The question here is which of 13 crystals that contain strontium has a density of 3.23 g/cm³, within 0.10 g/cm³. The density is calculated one candidate at a time with PBE+D3(BJ) in CP2K. The following table gives the mean atomic mass of all candidates, which is known beforehand.

| candidate | structure | mean atomic mass (u) |
|---|---|---|
| SrCuO2 | Cmcm | 46 |
| SrAu2 | P6/mmm | 161 |
| SrAl2B2Se7 | R32 | 60 |
| Sr2CaMgF8 | I4/mmm | 33 |
| Sr2SnPbO6 | C2/m | 60 |
| Sr2SO | R-3m | 56 |
| Sr4H7F | P-43m | 31 |
| Sr2Al5Ga3 | P2 | 52 |
| Sr4BiSb | Cmcm | 114 |
| SrCa3Zn2N4 | Amm2 | 39 |
| SrCuSnO4 | I4mm | 48 |
| SrSnSe3 | P6_3/mmc | 89 |
| Sr5Ge3H | I4/mcm | 73 |

Among crystals that contain strontium, a higher mean atomic mass has mostly been found together with a higher density in earlier results, so this helped decide which candidate to try next.

The first calculation is for Sr2Al5Ga3 and gives 4.06 g/cm³. This is too high, so the next candidate has a lower mean atomic mass: SrCa3Zn2N4, with 39 u. It gives 3.94 g/cm³. The result lies above the target, so Sr4H7F is tried next, as its mean atomic mass is lower (31 u). It gives 3.18 g/cm³. This matches the target of 3.23 g/cm³ within the tolerance, so the search among the crystals ends here.